Task: find which of 13 crystals of space group R3m that contain chlorine has a maximum zone-centre phonon frequency without LO shift of 321.3 cm⁻¹, within 20.0 cm⁻¹. The maximum zone-centre phonon frequency without LO shift is calculated for one candidate at a time, with PET-MAD-S 1.6 in UPET.

Earlier calculations give the bulk modulus of each candidate:

```
candidate,bulk modulus (GPa)
NaAgBrCl,34.49
NaLiBrCl,27.59
BaHfNCl,63.38
Na2Hf3Cl8,35.50
LaCuNCl,63.11
Cd2AsCl,34.12
Na2Zr3Cl8,33.30
YZrHCl,65.57
CaSnNCl,30.40
Y2ClF,53.12
CsKICl,13.45
Sr2ClF3,46.30
Ca2ClF3,52.27
```

Earlier results for crystals of space group R3m that contain chlorine show that a higher bulk modulus mostly goes with a higher maximum zone-centre phonon frequency without LO shift. This guides the choice.

Start: YZrHCl, with a maximum zone-centre phonon frequency without LO shift of 1095.6 cm⁻¹.

Above target. Next candidate: CsKICl, whose bulk modulus is lower at 13.45 GPa. Result: 128.6 cm⁻¹.

The last two results, on a straight line, point to a bulk modulus of about 23.84 GPa. NaLiBrCl (27.59 GPa) is nearest and gives 310.6 cm⁻¹.

The target was 321.3 cm⁻¹. This crystal meets it, so the search stops.